# Selecting from crystals that contain copper by maximum zone-centre phonon frequency without LO shift

Using PBE in Quantum ESPRESSO 7.5, the maximum zone-centre phonon frequency without LO shift is calculated candidate by candidate until one of the 12 crystals that contain copper comes within 30.00 cm⁻¹ of 601.05 cm⁻¹.

Below, each candidate is shown with its mean atomic mass, which is available in advance.

```
candidate    structure  mean atomic mass (u)
AlInCu2O4        P-3m1                  41.6
NiCuSn          I4/mmm                  80.3
Li3Cu       Cu3Au type                  21.1
LiCuCl2         P4/mmm                  35.3
AlCuO2        P6_3/mmc                  30.6
CuI        zinc blende                  95.2
CuO        zinc blende                  39.8
NiCu2Ru         P4/mmm                  71.7
CuInS2           P-4m2                  60.6
CuAgBr2           P3m1                  82.8
KCuH3           I4/mcm                  21.1
CuI           wurtzite                  95.2
```

For crystals that contain copper, earlier results suggest that the maximum zone-centre phonon frequency without LO shift is mostly lower where the mean atomic mass is higher. Candidates are chosen with this in mind. Starting with CuAgBr2, the calculation gives 157.68 cm⁻¹. With the result too low, AlInCu2O4 follows, having a lower mean atomic mass of 41.6 u. It gives 723.52 cm⁻¹. The result exceeds the target. Moving to a higher mean atomic mass, the next candidate is NiCu2Ru (71.7 u), which gives 249.67 cm⁻¹. That is too low, so a crystal with a lower mean atomic mass comes next: CuInS2, with 60.6 u. It gives 287.67 cm⁻¹. After four runs, the search ends without a match. Judging from the computed results and the search rule, the mean atomic mass of the wanted crystal is expected to lie between 41.6 u and 60.6 u. No remaining candidate has a mean atomic mass in that interval. The closest result was that of AlInCu2O4, with 723.52 cm⁻¹.